Which biaxial strain in the (10-10) plane brings the volume per atom of HfWN2 (P-6) to 11.73 Å³, within 0.02 Å³? The answer is sought with r2SCAN in VASP. Calculations are available only at the following settings: -1.6, -0.8, 0, +0.8 and +1.6 %.

The first run, at -1.6 %, gives 11.28 Å³. The value so far is too low. Since stretching a crystal usually gives it more volume, the next run moves to 0 %, which gives 11.51 Å³. The linear estimate from the last two runs is about +1.53 %. We take +1.6 %, the nearest setting available, and obtain 11.74 Å³. The result is close enough to the target of 11.73 Å³, and the search stops here.